# SrMnAuAs2 (I-4m2): the shear strain between [001] and [100] needed for a target mean nearest-neighbour distance

At which shear strain between [001] and [100] does the mean nearest-neighbour distance of SrMnAuAs2 (I-4m2) reach 2.7029 Å, within 0.0020 Å? PBEsol calculations in VASP answer this. Only the settings 0, +1.8, +3.6 and +5.4 % can be computed.

Run one, at +1.8 %: 2.7139 Å. This is too high, and a single run does not show which way to go. A second run at +3.6 % gives 2.7034 Å. The result lies close enough to 2.7029 Å, within the tolerance, and the search is complete.